Strain along [100] under uniaxial stress as a control on the volume per atom of CoCu2Mo (Amm2)

Which strain along [100] under uniaxial stress gives CoCu2Mo (Amm2) a volume per atom of 12.822 Å³, within 0.010 Å³, is the question here, and calculations with PBE in VASP settle it. We restrict the runs to 0, +1, +2 and +3 %, and no intermediate settings are computed.

Starting at 0 %, we find 12.619 Å³. The search now has a value that is too low. Because stretching a crystal usually gives it more volume, it turns to +2 %, and this run produces 12.748 Å³. Drawing a straight line through the two latest results puts the target near +3.1 %. At +3 %, the closest setting on offer, the result is 12.820 Å³. This is within the tolerance of the target value, so the search ends.